The task is to find, among 14 crystals with the half-Heusler structure, one whose volume per atom is 18.1 Å³ to within 0.3 Å³. Each candidate is calculated in turn with PET-OMAD-S in UPET. The table below lists the mean atomic mass of each candidate, which is already known.

| candidate | mean atomic mass (u) |
|---|---|
| NbCoPb | 119.68 |
| LuAuSn | 163.55 |
| LuPtBi | 193.01 |
| CaClF | 31.51 |
| HfPdSn | 134.54 |
| GaInPt | 126.54 |
| ZrPtSi | 104.80 |
| LiAuSb | 108.56 |
| ScNiSb | 75.14 |
| MgPtSb | 113.72 |
| VCoSi | 45.99 |
| CaAuSb | 119.60 |
| HfPtGe | 148.73 |
| CaAuBi | 148.68 |

The search is guided by a trend seen in earlier results for crystals with the half-Heusler structure, where a higher mean atomic mass mostly goes with a larger volume per atom.

1. For HfPdSn, our first candidate, the calculation gives 20.7 Å³.
2. Since we are above the target, we move to a lower mean atomic mass. The candidate is ZrPtSi (104.80 u), and it gives 18.7 Å³.
3. That is too high, so we turn to a crystal with a lower mean atomic mass: ScNiSb, with 75.14 u. It gives 18.3 Å³.

So this crystal fits the target within the tolerance, and we stop here.